Calculations with r2SCAN+rVV10 in VASP were used to find at which strain along [1-100] under uniaxial stress the minimum direct gap of MgTe (wurtzite) came to 3.144 eV, within 0.006 eV. Runs were possible only at 0, +1, +2 and +3 %.

The search began at +1 %, which gave 3.112 eV. The result lay below the target, and a second point was needed to find the direction. At +3 % the value was 3.032 eV. A straight line through the last two runs reached the target at about +0.2 %. The nearest available setting was 0 %, which gave 3.145 eV. This met the target within the tolerance. In all, three runs were made.